# Screening crystals of space group I-42m for a target minimum direct gap

Using VASP with PBEsol, the minimum direct gap is calculated for one of 11 crystals of space group I-42m after another, until one comes within 0.10 eV of 1.44 eV.

The mean nearest-neighbour distance of each candidate comes from earlier calculations and is collected in the following table.

| candidate | mean nearest-neighbour distance (Å) |
|---|---|
| CaHfAl2O6 | 1.9468 |
| SrHfAl2O6 | 1.9751 |
| Hf3TiS8 | 2.4191 |
| Rb2HgSnTe4 | 3.0214 |
| KLaSn2O6 | 2.1660 |
| RbYSn2O6 | 2.1662 |
| LaYGa2O6 | 2.0430 |
| In2CdSe4 | 2.6144 |
| MgHfAl2O6 | 1.9100 |
| GaInCu2S4 | 2.3043 |
| SrCaTi2O6 | 2.0592 |

Earlier results for crystals of space group I-42m show that those with a larger mean nearest-neighbour distance mostly have a smaller minimum direct gap, which helps guide the choice.

First up is LaYGa2O6, with a result of 3.63 eV.

That is too high, so the next candidate has a larger mean nearest-neighbour distance: In2CdSe4, with 2.6144 Å. It gives 0.68 eV.

From a straight line through the last two points, the target corresponds to a mean nearest-neighbour distance of roughly 2.4672 Å. Among the remaining crystals, Hf3TiS8 with 2.4191 Å comes closest. It gives 0.62 eV.

Hf3TiS8 breaks the rule of thumb, moving away from the target. So the mean nearest-neighbour distance is only a rough guide, and the search goes on from here. Since the result is below the target, a crystal with a smaller mean nearest-neighbour distance comes next. KLaSn2O6, at 2.1660 Å, gives 1.69 eV.

A linear estimate based on the last two results gives a mean nearest-neighbour distance of about 2.2251 Å. Since RbYSn2O6 is nearest among those left, at 2.1662 Å, it is calculated next and gives 1.47 eV.

The result falls within the tolerance, so this crystal is the answer and no more candidates need checking.